**Target change in volume per atom within a set of germanium-doped crystals**

Which of 9 germanium-doped crystals has a change in volume per atom of 3.29 %, within 0.10 %? We calculate the change in volume per atom for one candidate at a time, with r2SCAN in the unnamed code.

Earlier calculations have already provided the distance to the site's neighbours of every candidate:

```
candidate  crystal structure                      defect  mean distance to neighbours (Å)
GaInSb2                  R3m  Ge-doped, cell of 32 atoms                             2.72
Nb2C               CdI2 type  Ge-doped, cell of 27 atoms                             2.40
Al2O3                   C2/m  Ge-doped, cell of 60 atoms                             1.88
Ta2GaC              P6_3/mmc  Ge-doped, cell of 32 atoms                             2.95
AlN                 wurtzite  Ge-doped, cell of 48 atoms                             2.27
B                       R-3m  Ge-doped, cell of 48 atoms                             2.01
TaNb3Al12               P2/m  Ge-doped, cell of 32 atoms                             2.82
Mn2GaCo                F-43m  Ge-doped, cell of 32 atoms                             2.54
Ir                       fcc  Ge-doped, cell of 27 atoms                             2.71
```

Earlier results show that for germanium-doped crystals the distance to the site's neighbours and the change in volume per atom mostly move in opposite directions: a larger distance to the site's neighbours, a smaller change in volume per atom. The choice follows this rule.

We start with Ge-doped TaNb3Al12. Its change in volume per atom comes out as 0.00 %. Below target. The next candidate, Ge-doped B, has a smaller distance to the site's neighbours of 2.01 Å and gives 3.28 %. This is the crystal that was looked for, and the search ends.